### Finding the pressure that gives Y2CdSe4 (P3m1) a chosen lattice parameter a

The lattice parameter a of Y2CdSe4 (P3m1) is to be brought to 4.6847 Å, within 0.0030 Å, by a suitable choice of pressure. The calculations use revTPSS in VASP. The choice is limited to 0, 0.5, 1 and 1.5 GPa, since these are the only settings at which runs can be made.

Starting at 1.5 GPa, the calculation gives 4.6656 Å. It is known that pressure usually shortens the lattice parameters. As the value obtained so far is too low, the search moves to 1 GPa, and the result there is 4.6851 Å. This meets the target of 4.6847 Å within the tolerance, and no further runs are needed. An interpolation between the runs places the exact value of 4.6847 Å at about 1.010 GPa.